The target is a minimum direct gap of 3.39 eV for ZnF2 (rutile), to within 0.01 eV. Runs with PBE in VASP at different values of the strain along [001] under uniaxial stress are used to locate it. We were able to run the calculations at -3, -1.5, 0, +1.5 and +3 %, and at no other settings.

Starting at -1.5 %, we obtain 3.49 eV.

This is too high, and a single run does not show which way to go. A second run at +1.5 % gives 3.40 eV. This is within the tolerance of the target, so the search ends here.